For AlGa2Sb2As (Cm), which share of Ga replaced by In brings the formation energy to -0.212 eV/atom, within 0.002 eV/atom? We calculate it with MACE-MPA-0, using MACE. The available runs are at 0, 25, 50, 75 and 100 % only.

Starting from 75 %, we obtain -0.189 eV/atom.
Too high, and with a single point the direction is unclear. A second run at 100 % gives -0.177 eV/atom.
From the last two runs, a straight line gives about 27 %. Closest available is 25 %, which gives -0.207 eV/atom.
Right direction, too short a step. At 0 %, further on, we get -0.218 eV/atom.
The target -0.212 eV/atom falls between the results for 0 % and 25 %, which sit next to each other in the list of settings. Both miss the tolerance. The best we can do is 25 %, with -0.207 eV/atom. Interpolating linearly, the target would be hit at about 14 %.